We look for a formation energy of -2.9093 eV/atom, within 0.1000 eV/atom, among 12 crystals that contain titanium. Each candidate is calculated in turn with r2SCAN in VASP.

Here are the mean nearest-neighbour distances of all candidates, taken from earlier calculations.

| candidate | structure | mean nearest-neighbour distance (Å) |
|---|---|---|
| TiMoN2 | Pmm2 | 2.15 |
| TiGe2O6 | C2 | 1.76 |
| HfTi4CrN6 | P3m1 | 2.13 |
| Ti5Al10Mo | P4mm | 2.74 |
| TiNbW2Si4 | Pmm2 | 2.59 |
| TiSnPb2O6 | I4/m | 2.12 |
| Ti2VMoSi8 | C222 | 2.49 |
| Hf5TiN6 | C2/m | 2.23 |
| HfTiO4 | Pc | 1.92 |
| TiNb3Al2Ru6 | P-3m1 | 2.66 |
| TiTa3Nb2C3 | Cm | 2.17 |
| TiAl3 | Cu3Au type | 2.80 |

Among crystals that contain titanium, a larger mean nearest-neighbour distance has mostly gone with a higher formation energy in earlier results. The search uses this to pick candidates.

For TiAl3, the first candidate, the result is -0.4171 eV/atom. Too high, so a smaller mean nearest-neighbour distance is wanted next. HfTiO4, with 1.92 Å, gives -3.6319 eV/atom. A linear estimate through the last two points gives a mean nearest-neighbour distance of about 2.12 Å. The remaining crystal closest to that is TiSnPb2O6, at 2.12 Å. It comes out at -2.0846 eV/atom. No crystal was found. Over three runs, the results narrowed the expected mean nearest-neighbour distance to the range from 1.92 Å to 2.12 Å, and the rule used for the search points to the same range. None of the remaining candidates has a mean nearest-neighbour distance there. HfTiO4 came closest, with -3.6319 eV/atom.